This entry determines the biaxial strain in the (001) plane at which the minimum direct gap of KF (rock salt) reaches 5.99 eV, within 0.02 eV, using PBEsol calculations in VASP. Runs exist for -1.5, 0, +1.5 and +3 % only.

The search begins at +3 %, with a result of 5.85 eV.

Too low a value at the very first setting, which lies at one end of the range, leaves settings on one side only. Of these, 0 % is tried next and gives 6.13 eV.

A straight line through the last two runs reaches the target at about +1.5 %. The nearest available setting is +1.5 %, which gives 5.98 eV.

With that, the result lies within the tolerance, and the search stops after three runs.